This section looks for the strain along [001] under uniaxial stress that gives TeO2 (P4_12_12) a transverse strain of 0.204 %, allowing a tolerance of 0.030 %. The calculations were carried out with HSE06 in VASP 6.6.1. For this part of the report, the only settings that could be modelled were -2, -1, +1 and +2 %.

At +2 %, the first calculation gives −0.170 %. It is known that a crystal that is stretched in one direction usually shrinks across it. As the result up to this point was too low, this pointed towards +1 %, which gave −0.085 %. The last two runs, joined by a straight line, point to about −2.4 %. At −2 %, the closest setting to that, the value is 0.395 %. A linear estimate from the last two runs puts the target at roughly −0.8 %, so the next run was at −1 %, the closest setting available. It gives 0.223 %. This is close enough to 0.204 % to meet the tolerance, and so the search ended.